### Choice of the share of P replaced by N for a prescribed lattice parameter b of AlGa4P5 (Imm2)

We determine the share of P replaced by N at which the lattice parameter b of AlGa4P5 (Imm2) reaches 19.431 Å within 0.200 Å, using PBE calculations in Quantum ESPRESSO. Calculations are available only at the following settings: 0, 20, 60, 80 and 100 %.

At 80 %, the initial calculation yields 16.741 Å.

Too low. To determine the trend, a second run is made at 100 %, yielding 15.986 Å.

The linear estimate is 9 %. The nearest setting, 0 %, is calculated next and gives 19.460 Å.

This agrees with the target within the tolerance. The search ends after three runs.